The task is to find, among 15 crystals that contain sulfur, one with an elastic constant C13 of 38.46 GPa ± 2.00 GPa. Candidates are calculated one after another with r2SCAN in GPAW. The table below summarises the mean nearest-neighbour distance for each candidate, taken from earlier calculations.

```
candidate,mean nearest-neighbour distance (Å)
ZnCu2SiS4 (I-4),2.213
Cs4SeS (R-3m),3.559
SrLi2GeS4 (I-42m),2.394
Ga2GeS (I-42d),2.423
BaAg2S2 (P-3m1),2.765
Na2CdSiS4 (I-42m),2.338
Hg2SeS (R3m),2.602
Cd3Se2S (I-4m2),2.602
Zn3HgSe2S2 (P3m1),2.393
Zn2AlAgS4 (I-42m),2.314
MgZn2S3 (P3m1),2.345
GaInS3 (R3c),2.427
ZnHgS2 (P6_3mc),2.386
NaGaS2 (I-42d),2.413
CsKMgS2 (P-4m2),2.886
```

The choice of candidates is guided by a trend seen in earlier results for crystals that contain sulfur: where the mean nearest-neighbour distance is larger, the elastic constant C13 is mostly lower.

Candidate 1 is ZnHgS2, giving 47.75 GPa.

Because the last result exceeds the target, Hg2SeS is taken next for its larger mean nearest-neighbour distance of 2.602 Å. Its result is 39.18 GPa.

That is within the tolerance, so this is the crystal the search was meant to find.